Which pressure gives LiZnN (half-Heusler) the wanted band gap

The task was to set the pressure so that LiZnN (half-Heusler) had a band gap of 1.00 eV, within 0.02 eV. Calculations with PBEsol in FLEUR answered it. The available settings were 0, 5, 10 and 15 GPa. No others could be used.

The search began at 15 GPa, which gave 1.14 eV.

The first run sat at the edge of the available settings, and its value came out too high. That left one side to search. 10 GPa came next and gave 1.01 eV.

That met the tolerance. The search was over after two runs.